**Finding the right pressure for the volume per atom of Si3Ge2 (Cm)**

The aim was a volume per atom of 22.779 Å³ for Si3Ge2 (Cm), within 0.060 Å³, by adjusting the pressure. All runs were GFN1-xTB calculations in tblite. The set-up only allows runs at 0, 1, 2 and 3 GPa, so I can't check any intermediate values.

A first calculation at 1 GPa came out at 22.610 Å³. So far the value had come out too low. As pressure lowers the volume per atom, the sensible next step was 0 GPa, and that run gave 22.889 Å³. So the search ends without a match. The target, 22.779 Å³, falls between the results for the neighbouring settings 0 GPa and 1 GPa, and neither is within the tolerance. The closest result is 22.889 Å³, for 0 GPa. On a straight line between the two, the target would be met at about 0.4 GPa.